Among 13 crystals of space group P3m1, one with a band gap of 0.604 eV, within 0.100 eV, was sought. Each candidate was calculated in turn with WC in FLEUR. All crystal structures came from an earlier relaxation with PBEsol. Each candidate's mean atomic mass was known beforehand, as listed here.

| candidate | mean atomic mass (u) |
|---|---|
| ScAlN2 | 25.0 |
| GaAlSb2 | 85.1 |
| TiTaSi | 85.6 |
| InBN2 | 38.4 |
| GaInP2 | 61.6 |
| AlGaInN3 | 42.3 |
| EuZn2BiP | 104.5 |
| Al2PN | 24.7 |
| YCuTe2 | 101.9 |
| ZnCdSe2 | 83.9 |
| InAu2Pd | 153.8 |
| ScAl2GaN4 | 28.1 |
| Fe2CoPd | 69.3 |

In earlier results for crystals of space group P3m1, those with a higher mean atomic mass mostly had a smaller band gap, and this trend guided the search.

The search began with InBN2, whose band gap came out as 0.804 eV.

The value exceeded the target, so the search moved to a higher mean atomic mass, taking AlGaInN3 (42.3 u). It gave 0.811 eV.

For AlGaInN3, the value moved the wrong way despite the rule of thumb, which showed that the mean atomic mass was not the only factor. The search was continued. Being too high, this pointed to a crystal with a higher mean atomic mass. The choice was GaInP2, with 61.6 u, and it gave 0.584 eV.

The value was within the tolerance, so this crystal was taken as the result of the search.